**Matching a prescribed maximum zone-centre phonon frequency without LO shift within a set of crystals that contain antimony**

Among 14 crystals that contain antimony, the aim is to find one with a maximum zone-centre phonon frequency without LO shift of 343.51 cm⁻¹, within 10.00 cm⁻¹, calculating one candidate at a time with vdW-DF-cx in SIESTA 5.4.2. For each candidate, the bulk modulus is already known from earlier calculations and is given in the following table.

```
candidate  structure  bulk modulus (GPa)
AlHgSbSe         R3m                  52
Li2TaSbO6         R3                 133
In2SbP         P-4m2                  50
Al3SbAs2        P3m1                  63
RbCdSb        P4/nmm                  25
Sb2S3           R-3m                  40
Al2SbAs        P-4m2                  59
In2SbAs        P-4m2                  47
AlCdSbSe         R3m                  51
InB3Sb4        P-43m                  78
CsCdSb        P4/nmm                  21
Sb2Se3          R-3m                  35
TlNiSb2        P-4m2                  45
GaTlSb2        P-4m2                  39
```

The choice of the next candidate draws on earlier results for crystals that contain antimony: there, a higher bulk modulus mostly accompanies a higher maximum zone-centre phonon frequency without LO shift. For Li2TaSbO6, the first candidate, the maximum zone-centre phonon frequency without LO shift comes out as 814.36 cm⁻¹. Too high a result points to a lower bulk modulus, and Al2SbAs, at 59 GPa, is calculated next, yielding 357.77 cm⁻¹. Drawing a straight line through the last two results places the target near a bulk modulus of 57 GPa. The closest remaining candidate is AlHgSbSe, with 52 GPa, which yields 338.41 cm⁻¹. Here the tolerance is met, and this crystal is the one that was looked for.